### Screening crystals of space group P3m1 that contain nitrogen for a target elastic constant C13

Our question: which of 14 crystals of space group P3m1 that contain nitrogen has an elastic constant C13 of 113.10 GPa, within 6.00 GPa? We calculate the elastic constant C13 for one candidate at a time, with PET-OMat-S in UPET. Earlier calculations give the formation energy of each candidate. They are listed below.

\begin{tabular}{lr}
\hline
candidate & formation energy (eV/atom) \\
\hline
ZrCr3CN3 & -0.4403 \\
Al3SbPN & -0.3051 \\
VWN2 & -0.7525 \\
Hf2TiCN2 & -1.5441 \\
Co2NCl & -0.0154 \\
ScInPN & -0.6710 \\
ZrTi3Nb2N6 & -1.4822 \\
ZrWN & -0.6725 \\
ZrCdSbN & -0.0472 \\
WSiN2 & -0.6016 \\
Zr4Ta2CN5 & -1.1343 \\
AlInBN3 & -0.3760 \\
TiCrMoN3 & -0.7997 \\
ScAlN2 & -1.4883 \\
\hline
\end{tabular}

We can use a trend seen in crystals of space group P3m1 that contain nitrogen. Those with a higher formation energy mostly have a lower elastic constant C13.

1. Candidate one is ZrCdSbN, with a result of 45.89 GPa.
2. Since the value is too low, a crystal with a lower formation energy is chosen next. This is WSiN2, with −0.6016 eV/atom, and it gives 116.65 GPa.

So this is the crystal that matches the target of 113.10 GPa. The search ends.